Which of the crystals that contain lanthanum has the wanted transverse speed of sound

One candidate at a time, MACE-MPA-0 calculations in MACE 0.3.16 give the transverse speed of sound of 11 crystals that contain lanthanum, until one reaches 1.694 km/s within 0.080 km/s. Known from earlier work, the mean nearest-neighbour distance of each candidate is shown below.

```
candidate,structure,mean nearest-neighbour distance (Å)
LaTiRu2O6,R3,2.05
LaSc3O6,R3,2.11
La2ScInO6,P4/mmm,2.21
La8SnPb5,I-4,3.29
La2LuAlO6,R3,2.07
La4AlGa3O12,R-3,2.06
La3YN,Pm-3m,2.83
LaInAu,P-62m,3.04
LaAl3O6,R3,1.95
La4ZrHf2O12,R-3,2.16
KLaHf2O6,Fm-3m,2.23
```

The choice of candidate follows a pattern seen earlier for crystals that contain lanthanum. Where the mean nearest-neighbour distance is larger, the transverse speed of sound is mostly lower. We begin with La3YN. Its transverse speed of sound comes out as 2.156 km/s. Since the value exceeds the target, LaInAu follows, with a larger mean nearest-neighbour distance of 3.04 Å. It yields 1.711 km/s. This crystal is therefore the one sought, and the search ends after two runs.